Which of these 11 films that contain magnesium reaches a surface energy of 1.00 J/m², within 0.03 J/m²? Candidates are calculated singly with MACE-MPA-0 in MACE. Below, mean nearest-neighbour distance for each candidate, taken from earlier calculations.

```
candidate       crystal structure    film  mean nearest-neighbour distance (Å)
MgPb(001)                    Pmma   5.3 Å                               3.1917
MgHg2(100)                 I4/mmm   5.9 Å                               3.0213
MgHg4S5(100)                I-4m2   4.1 Å                               2.4742
MgCdSeS(11-20)                R3m   6.2 Å                               2.4859
Mg2ZnO3(100)                 C2/m   6.4 Å                               2.1302
Mg2CdSeS2(010)             Cmc2_1  10.7 Å                               2.4586
MgHg2Te3(100)               I-4m2   9.2 Å                               2.8032
MgCdSe2(110)                I-42d  17.0 Å                               2.5946
Mg3Au(0001)              P6_3/mmc   4.3 Å                               2.8032
MgSiN2(100)                Pna2_1   7.9 Å                               1.7805
MgO(10-10)               P6_3/mmc  18.3 Å                               2.0074
```

Use the trend found earlier for films that contain magnesium: a larger mean nearest-neighbour distance mostly means a lower surface energy. The search begins with MgPb(001), giving 0.37 J/m². To bring the value up, we choose a smaller mean nearest-neighbour distance. MgCdSe2(110) has 2.5946 Å and gives 0.36 J/m². With MgCdSe2(110), the result departs from the target despite the rule of thumb. Mean nearest-neighbour distance is therefore not everything, and we proceed. To bring the value up, we choose a smaller mean nearest-neighbour distance. MgO(10-10) has 2.0074 Å and gives 1.02 J/m². This is the crystal sought, found after three runs.